### Finding the shear strain between [100] and [010] that gives BaSrZr2O6 (Amm2) a chosen minimum direct gap

At which shear strain between [100] and [010] does the minimum direct gap of BaSrZr2O6 (Amm2) reach 4.02 eV, within 0.01 eV? This section answers the question with r2SCAN calculations in VASP. The crystal structures were relaxed beforehand with PBEsol, a different method from the one used for these calculations. The set of allowed settings is limited to 0, +1.12, +2.25 and +3.38 %.

At 0 %, the first run gives a value of 4.10 eV. The first run used a setting at one end of the range, and its value came out too high. Only settings on one side remain, so the next run uses +1.12 %. It gives 4.08 eV. That step was in the right direction, but short of the target. A run further on, at +2.25 %, gives 4.02 eV. After three runs, we have our answer: at +2.25 %, the value is 4.02 eV.